Which of the crystals of space group P-4m2 has the wanted minimum direct gap?

This search goes through 8 crystals of space group P-4m2, calculating one minimum direct gap at a time with r2SCAN in GPAW, until one comes within 0.080 eV of 0.777 eV. Before these calculations, the structures had been relaxed with another method, PBEsol.

For every candidate, the mean atomic mass is already known. It is given in the following table.

```json
[
  {"candidate": "YNbO4", "mean atomic mass (u)": 41},
  {"candidate": "ZrTiO4", "mean atomic mass (u)": 34},
  {"candidate": "YInN2", "mean atomic mass (u)": 58},
  {"candidate": "ScGaN2", "mean atomic mass (u)": 36},
  {"candidate": "HgCdTe2", "mean atomic mass (u)": 142},
  {"candidate": "LaNbO4", "mean atomic mass (u)": 49},
  {"candidate": "ScNbO4", "mean atomic mass (u)": 34},
  {"candidate": "HfTiO4", "mean atomic mass (u)": 48}
]
```

In earlier results for crystals of space group P-4m2, the mean atomic mass and the minimum direct gap mostly move in opposite directions, so a higher mean atomic mass points to a smaller minimum direct gap. This guides the choice. The search starts with ZrTiO4, which gives 2.867 eV. Since the result is above the target, we look for a higher mean atomic mass. YInN2, at 58 u, gives 1.853 eV. The value lies above the target. We therefore choose a crystal with a higher mean atomic mass, namely HgCdTe2 (142 u), which gives 0.421 eV. The search ends without finding the crystal. As the rule guiding the search and the results so far suggest, its mean atomic mass should be between 58 u and 142 u. No candidate that has not yet been tried lies in this interval. Of the crystals computed, HgCdTe2 gave the closest value, 0.421 eV.